Finding the share of Pb replaced by Al that gives Pb (fcc) the wanted maximum zone-centre vibration frequency

For Pb (fcc), the maximum zone-centre vibration frequency is to be brought to 61.2 cm⁻¹, within 10.0 cm⁻¹, by varying the share of Pb replaced by Al. Calculations with PET-OMAD-S in UPET 0.3.1 supply the values. Runs can be performed at 0, 25, 75 and 100 % and at no other settings.

A first calculation at 75 % yields 188.4 cm⁻¹.

A second point is needed, as the first is too high and says nothing about the trend. At 0 % the value is 59.0 cm⁻¹. This meets the tolerance. The search is complete.